The aim is a mean nearest-neighbour distance of 2.584 Å, within 0.030 Å, among 15 crystals that contain titanium. Each candidate gets its own LDA calculation in VASP 6.6.1.

Below, each candidate with its mean atomic mass, which is known beforehand.

\begin{tabular}{lr}
\hline
candidate & mean atomic mass (u) \\
\hline
BaTi2PbO6 (Fm-3m) & 54 \\
TiSnO4 (Cmmm) & 38 \\
TiPdSi2 (P4/mmm) & 53 \\
ZrHfTi2O8 (Pm) & 41 \\
ZrTi3O8 (C2/m) & 30 \\
ZrTiPb2 (Pmma) & 138 \\
TiNi2PdSi4 (Pm) & 48 \\
Ti3Co2Cu (P4/mmm) & 54 \\
Ti2CuPt (P4mm) & 89 \\
Ba2LiLaTi4O12 (I4/mmm) & 40 \\
TiCo2Si2 (I4/mmm) & 44 \\
TiSiN2O (P2\_1) & 24 \\
Ti2CoCu (P2\_1/m) & 55 \\
Zr3TiO8 (I-42m) & 37 \\
TiSnTeO2 (Pmm2) & 65 \\
\hline
\end{tabular}

For crystals that contain titanium, past results show a higher mean atomic mass usually together with a larger mean nearest-neighbour distance. Candidates are picked accordingly.

1. The search starts with ZrHfTi2O8, whose mean nearest-neighbour distance comes out at 1.872 Å.
2. Too low. Next is Ti2CuPt, which has a higher mean atomic mass (89 u), giving 2.590 Å.

That matches the target within tolerance, and the search ends with this crystal.